Which of 10 crystals that contain niobium has a density of states near the Fermi level of 0.234 states/eV per atom, within 0.030 states/eV per atom? To answer this, the candidates are calculated one at a time with HSE06 in the unnamed code. All structures had first been relaxed with r2SCAN. The table below lists the mean atomic mass of each candidate. These values are already known.

\begin{tabular}{lrr}
\hline
candidate & structure & mean atomic mass (u) \\
\hline
Nb2W2CN3 & P3m1 & 75.9 \\
Nb3Cu2 & I4/mmm & 81.2 \\
Nb8In & I4/mmm & 95.3 \\
Nb3CN2 & Amm2 & 53.1 \\
TiNbCu & P4/nmm & 68.1 \\
Ti3NbN4 & Pmmm & 36.6 \\
Nb3Pd & Cmmm & 96.3 \\
Nb2V2CN3 & P3m1 & 42.7 \\
Ta2Nb2VN5 & P-6m2 & 66.9 \\
NbVN2 & Pmm2 & 43.0 \\
\hline
\end{tabular}

Among crystals that contain niobium, the mean atomic mass and the density of states near the Fermi level mostly rise together. So a higher mean atomic mass points to a higher density of states near the Fermi level. This guides the next choice.

The first calculation is for Nb8In. Its density of states near the Fermi level is 0.810 states/eV per atom. The result is too high. The next candidate is Nb3CN2, with a lower mean atomic mass of 53.1 u. It gives 0.172 states/eV per atom. Since this is too low, Ta2Nb2VN5 is chosen next. Its mean atomic mass, 66.9 u, is higher. It gives 0.029 states/eV per atom. The result for Ta2Nb2VN5 goes the wrong way. The mean atomic mass is therefore not the only factor. The search continues. A higher mean atomic mass should raise the result. Candidate Nb3Cu2 (81.2 u) gives 0.481 states/eV per atom. A linear estimate from the last two results places the target near a mean atomic mass of 73.4 u. The closest remaining candidate is Nb2W2CN3 (75.9 u). It gives 0.225 states/eV per atom. This crystal fits. Five runs were made in all.